Looking through films with (110) faces that contain germanium for a given ionisation energy

Which of 8 films with (110) faces that contain germanium has an ionisation energy of 4.352 eV, within 0.100 eV? We calculate the ionisation energy for one candidate at a time with PBE in SIESTA 5.4.2. The calculations start from structures that had already been relaxed with PBEsol.

Before starting, we gather the band gaps of the candidates from earlier calculations, as shown in the table below.

| candidate | crystal structure | film | band gap (eV) |
|---|---|---|---|
| Si3Ge2(110) | C2/m | 7.7 Å, H-capped | 1.55 |
| SiGeO4(110) | I4_1md | 6.5 Å | 2.87 |
| CdGeAs2(110) | I-42d | 8.4 Å | 0.61 |
| GeO2(110) | C222_1 | 4.4 Å | 3.47 |
| SiGe(110) | zinc blende | 7.8 Å, H-capped | 1.31 |
| Ge(110) | Ia-3 | 7.4 Å, H-capped | 0.64 |
| HfGeTe4(110) | Cmc2_1 | 3.8 Å | 1.18 |
| GeSn(110) | zinc blende | 6.5 Å, H-capped | 1.12 |

For films with (110) faces that contain germanium, earlier results suggest that the ionisation energy is mostly higher where the band gap is larger. We let this guide the search.

Starting with HfGeTe4(110), we get 4.917 eV. That is too high, so next comes a crystal with a smaller band gap: Ge(110), whose band gap is 0.64 eV. It gives 4.415 eV. This crystal meets the target of 4.352 eV within the tolerance, which ends the search after two runs.